Which of 12 crystals of space group I4/mmm has an effective electron mass of 0.253 mₑ, within 0.020 mₑ? The effective electron mass is calculated for one candidate at a time with PBEsol in Quantum ESPRESSO 7.5.

Earlier calculations provide the band gap for every candidate, as shown in the following table.

| candidate | band gap (eV) |
|---|---|
| La2TeO2 | 2.01 |
| SrCu2Se2 | 0.74 |
| Li3Cl2F | 6.02 |
| Cs2AlInBr2Cl4 | 2.26 |
| Sr2Ca2As2O | 1.15 |
| CsAuI2Cl | 0.45 |
| Li2PdH4 | 1.12 |
| Cs3Ca2Cl7 | 5.21 |
| AlIn4N5 | 0.34 |
| Ca4P2O | 1.15 |
| Mg2ZnO3 | 2.37 |
| ZnCd2Br4F2 | 1.73 |

Among crystals of space group I4/mmm, a larger band gap has mostly gone with a larger effective electron mass in earlier results. This trend guides the choice of candidates. The first calculation is for Cs3Ca2Cl7. Its effective electron mass comes out as 0.416 mₑ. The result is above the target. The search therefore moves to a crystal with a smaller band gap, Mg2ZnO3 (2.37 eV), which gives 0.291 mₑ. From the last two points, a straight line predicts a band gap of roughly 1.51 eV. The nearest remaining crystal is ZnCd2Br4F2, with 1.73 eV. It yields 0.263 mₑ. The search is complete after three runs, because this crystal matches the target within the tolerance.